Our task is to find the biaxial strain in the (001) plane for which the mean nearest-neighbour distance of Ag3Sb (Pmm2) comes to 2.903 Å, allowing a deviation of 0.001 Å. The calculations are done with PBEsol in VASP. The calculations can only be run at the following settings: -0.5, 0, +0.5 and +1 %.

Our first calculation is at 0 %. The result is 2.899 Å. The result so far is too low. Since stretching a crystal usually moves its atoms apart, the next setting should lie on the side that corrects this, so we ran +0.5 %, which gave 2.904 Å. The value is within the tolerance, which completes the search after two runs.